The search is for a crystal among 8 crystals of space group P4/mmm that contain silicon whose density is 9.12 g/cm³ within 0.10 g/cm³. Calculations with MACE-MPA-0 in MACE are done for one candidate at a time. The known values of mean atomic mass for all candidates are given in the following table.

| candidate | mean atomic mass (u) |
|---|---|
| CoRuSi2 | 54.0 |
| Ba2VSiO6 | 45.0 |
| Ru2SiGe | 75.7 |
| Nd2HgSiO6 | 61.3 |
| Co2PdIrSi8 | 53.4 |
| NbCrSiC | 46.2 |
| NiPdSi4 | 46.2 |
| Ti2SiGe | 49.1 |

The choice was guided by a trend seen in earlier results for crystals of space group P4/mmm that contain silicon: a higher mean atomic mass mostly comes with a higher density.

1. For Co2PdIrSi8, taken as the first candidate, 6.21 g/cm³ is obtained.
2. This is too low, so a crystal with a higher mean atomic mass is taken next: Nd2HgSiO6, with a mean atomic mass of 61.3 u. It gives 7.79 g/cm³.
3. The value is too low. A candidate with a higher mean atomic mass, Ru2SiGe at 75.7 u, was calculated next and yields 9.52 g/cm³.

No crystal meeting the criterion was identified in three runs. The required mean atomic mass is estimated to lie between 61.3 u and 75.7 u, judging from the results obtained and the rule followed in the search. None of the candidates not yet computed has a value in that range. The best result was recorded for Ru2SiGe: 9.52 g/cm³.